Which of 15 crystals of three elements has an elastic constant C11 of 437.51 GPa, within 8.00 GPa? Elastic constant C11 is calculated one candidate at a time with PET-OMat-S in UPET 0.3.1. Each candidate already has a calculated mean nearest-neighbour distance, listed below.

```
candidate         structure  mean nearest-neighbour distance (Å)
GaInSe3            P6_3/mmc                               2.6335
TlGeI3     cubic perovskite                               3.2069
SrCo3O4               Pm-3m                               2.2969
Cu2AuSn3              P-3m1                               2.6727
ZnCoO2                 P3m1                               2.0012
Zn5Te3Se2               R3m                               2.5618
PbSnS2               P4/mmm                               2.9645
Y3ScAu4               Im-3m                               3.0811
Si6SnC7               I-4m2                               1.9212
LiAlGe               P4/nmm                               2.6292
PtGeO2                 R-3m                               2.0638
LiCdCu6              P4/mmm                               2.5705
Pd4Si3Ge                 R3                               2.5806
AlGaCu                 R-3m                               2.4939
SmScIr4               F-43m                               2.8119
```

The choice is guided by earlier results for crystals of three elements: where the mean nearest-neighbour distance is larger, the elastic constant C11 is mostly lower.

Run 1 is LiAlGe, with elastic constant C11 at 82.35 GPa.

The value lies below the target, and a candidate with a smaller mean nearest-neighbour distance is taken: Si6SnC7 (1.9212 Å), which gives 439.35 GPa.

This is the crystal sought, found after two runs.